At which strain along [010] under uniaxial stress does the mean nearest-neighbour distance of TiSi (Cmmm) reach 2.6210 Å, within 0.0010 Å? Calculations with PBE in the unnamed code answer this. Calculations are available only at -1, 0, +1 and +2 %.

The search begins at 0 %, giving 2.6355 Å.

Too high. One run gives no direction, so a second is made at +2 %: 2.6213 Å. The target 2.6210 Å is met within the tolerance, which ends the search after two runs.